Among 13 crystals of space group C2/m, the search looks for one with a formation energy of -2.9618 eV/atom (within 0.1000 eV/atom). Each candidate is calculated separately with PBE in VASP 6.6.1. For every candidate, the mean atomic mass is already known. It is given in the following table.

```
candidate,mean atomic mass (u)
MgZrO3,32.7
Sm2Mn17C2,59.9
LaAlSi2O7,30.4
CaGa4,63.8
YSc4N5,33.9
Nd2Ga3Fe14C2,62.1
Li2Mn3SbO8,30.6
BaMnCu9As4,70.9
YSc6AlN8,31.1
Mn3CoTe4,91.8
Fe4Ni3Pt,74.3
Ta4NbVC4,91.6
Nb3Cr2N5,45.3
```

For crystals of space group C2/m, the mean atomic mass and the formation energy have mostly risen together in earlier results. Those with a higher mean atomic mass tend to have a higher formation energy, and this guides the choice. For the first candidate, YSc4N5, the calculation gives -1.8441 eV/atom. To bring the result down, the search picks a crystal with a lower mean atomic mass: LaAlSi2O7 (30.4 u). It gives -3.0251 eV/atom. The search stops here, since this crystal is the one that was looked for.